For ZnO (zinc blende), the question was at which biaxial strain in the (110) plane its maximum zone-centre phonon frequency without LO shift would equal 438.8 cm⁻¹, to within 3.0 cm⁻¹. Runs with PBEsol in VASP were made to answer it. Runs could be performed only at -4.5, -3, -1.5 and 0 %.

The first value obtained, at 0 %, was 384.6 cm⁻¹. At the outermost setting the value was too low. This left the settings on one side only, and of these −3 % was taken next. It gave 419.5 cm⁻¹. A straight line through the last two runs reached the target at about −4.7 %. The nearest available setting was −4.5 %, which gave 438.0 cm⁻¹. Since this fell within the tolerance, the search stopped after three runs.